For Au3Pt2 (R-3m), I searched for the biaxial strain in the (0001) plane that sets its maximum zone-centre phonon frequency without LO shift to 165.09 cm⁻¹, within 0.50 cm⁻¹, using PBEsol in the unnamed plane-wave code. The settings available to me were limited to -2, -1, 0, +1 and +2 %.

I began with +2 %, which gives 172.32 cm⁻¹. At the edge of the available range, the first setting gives a value above the target. The search is thus restricted to one side. Setting +1 % is tried next and yields 169.74 cm⁻¹.

By a straight line through the last two points, the target should lie around -0.8 %. At -1 %, the nearest setting, the result is 164.74 cm⁻¹. That is close enough to the target of 165.09 cm⁻¹, so the search ends after three runs.